Here the task is to find, among 14 crystals of three elements, a crystal whose minimum direct gap is 3.07 eV, with a tolerance of 0.20 eV. Each candidate is calculated separately with revTPSS, running VASP. I should add that the structures themselves were relaxed earlier with PBEsol, not with the method used for these values. The following table gives the mean atomic mass of the candidates, which is known beforehand.

```
candidate	structure	mean atomic mass (u)
Ca4Te3Se	Pm-3m	77.76
CsKH2	R-3m	43.51
MgSiP2	I-42d	28.58
Li8HfO6	R-3	22.00
In2AsP	P-4m2	83.88
Si3Ge3N8	P-6	29.59
AlGa3O6	R3	33.21
Na4HgP2	R-3m	50.64
Ta2Te2O9	Fdd2	58.55
ScTaO4	Cmc2_1	48.32
GaAlP2	R3m	39.66
Ge3Sn3N8	R3	49.01
SiP2O7	P6_3/m	20.20
AlB3N4	P-43m	14.43
```

Among crystals of three elements, a higher mean atomic mass has mostly gone with a smaller minimum direct gap in earlier results, so I let that steer the search. For AlB3N4, the first candidate, I find 3.49 eV. The result is too high. The next candidate should have a higher mean atomic mass, so I take SiP2O7, with 20.20 u, and obtain 6.32 eV. Contrary to what the rule of thumb suggests, SiP2O7 is further from the target than before. The mean atomic mass alone does not settle the matter, so I go on. Since the value lies above the target, I choose a crystal with a higher mean atomic mass. This is Ta2Te2O9 (58.55 u), which gives 3.18 eV. That is within the tolerance, so this is the crystal I was looking for.